### Searching crystals of space group I-4m2 for a given minimum direct gap

Using PBE in GPAW, we go through 15 crystals of space group I-4m2 one at a time, looking for a minimum direct gap of 3.094 eV within 0.100 eV. Before these calculations, the crystal structures were relaxed with a different method, PBEsol.

Here are the candidates with their known mean atomic mass:

| candidate | mean atomic mass (u) |
|---|---|
| Al2GaN3 | 27.62 |
| Al3AsP2 | 36.30 |
| In3AsP2 | 80.22 |
| Si2Ge3Sn | 65.46 |
| Ga2InP3 | 57.86 |
| Al2InN3 | 35.13 |
| CsScF4 | 42.31 |
| YNbO4 | 40.97 |
| Al2InP3 | 43.62 |
| LaTaO4 | 63.98 |
| LuNbSi2O8 | 37.67 |
| AlIn2Sb2P | 88.52 |
| Ga3AsP2 | 57.67 |
| TiSi2SnO8 | 29.23 |
| GaIn2P3 | 65.38 |

Earlier results give a guide for crystals of space group I-4m2: when the mean atomic mass is higher, the minimum direct gap is mostly smaller.

1. Starting with Si2Ge3Sn, we get 0.214 eV.
2. That is too low, so next we take a crystal with a lower mean atomic mass: Al2InN3, whose mean atomic mass is 35.13 u. It gives 1.770 eV.
3. Too low, so we move to a lower mean atomic mass and try Al2GaN3 (27.62 u), which gives 3.277 eV.
4. Going by a straight line through the last two points, a mean atomic mass of about 28.53 u should hit the target. The nearest candidate left is TiSi2SnO8 (29.23 u), giving 3.034 eV.

That is within the tolerance, so the search is over.